Target: a volume per atom of 11.172 Å³ ± 0.020 Å³ for Al4GaInN6 (Cm). Runs with PET-OMAD-S+D3(BJ) in UPET vary the biaxial strain in the (100) plane until the target is met. Runs are possible only at -1.6, -0.8, 0, +0.8 and +1.6 %.

The first try uses -0.8 % and yields 11.067 Å³. The value so far is too low. Since stretching a crystal usually gives it more volume, the next run uses +0.8 %. It gives 11.274 Å³. A straight line through the last two results puts the target at roughly +0.01 %. At 0 %, the nearest setting available, the value is 11.169 Å³. That is within the tolerance. The search ends after three runs.